**Search for a target isotopically pure lattice thermal conductivity at 300 K among crystals of space group I-4**

Target: an isotopically pure lattice thermal conductivity at 300 K of 78.09 W/(m K) (tolerance 3.00 W/(m K)) among 11 crystals of space group I-4. I run PET-OMAD-S in UPET on one candidate after another. The Debye temperature of every candidate is known from earlier calculations. I list them here.

```
candidate   elastic Debye temperature (K)
BNO4                                963.3
BPO4                                690.6
Si9Ge                               523.2
BPSe4                               230.5
MgGa2GeN4                           614.1
Si9C                                648.6
ZnAg2GeTe4                          178.0
BPS4                                436.3
MgAl2GeN4                           750.4
Si9Sn                               465.9
BAsO4                               508.6
```

For crystals of space group I-4, earlier results suggest that the isotopically pure lattice thermal conductivity at 300 K is mostly higher where the Debye temperature is higher. I pick candidates on that basis. For BPO4, the first candidate, the isotopically pure lattice thermal conductivity at 300 K is 46.28 W/(m K). Since the value is too low, I pick BNO4, whose Debye temperature is higher at 963.3 K. Result: 76.47 W/(m K). That is within tolerance: BNO4 gives 76.47 W/(m K). Total: two runs.